Here, PBE calculations in VASP locate the biaxial strain in the (001) plane that gives AlGaInP3 (Imm2) an in-plane stress of -2.5 GPa to within 0.2 GPa. Only the settings -2, -1, +1 and +2 % are available for this search.

The first run, at +2 %, gives 2.1 GPa. The current value is too high. It is known that more stretching needs more tensile stress. This points the search to -1 %, and the run there gives -1.2 GPa. By a linear estimate from the last two runs, the target lies at about -2.2 %. At the nearest setting, -2 %, the result is -2.4 GPa. This result is close enough to -2.5 GPa, and the search ends after three runs.